# Dependence of the density of SrCaAl4Si4 (P2/m) on biaxial strain in the (001) plane

At which biaxial strain in the (001) plane does SrCaAl4Si4 (P2/m) attain a density of 2.75 g/cm³, within 0.01 g/cm³? The question was addressed by a series of PBE calculations in VASP. Of all conceivable settings, runs are possible only at -3, -2, -1 and 0 %.

An initial calculation at 0 % resulted in 2.62 g/cm³. It is known that stretching a crystal usually lowers its density. Because the current value is too low, -1 % was chosen next, and it yielded 2.66 g/cm³.

A linear estimate from the last two results places the target near -3.2 %. The closest available setting is -3 %, which gave 2.74 g/cm³. The required value of 2.75 g/cm³ is reproduced within the tolerance. No further settings were tried.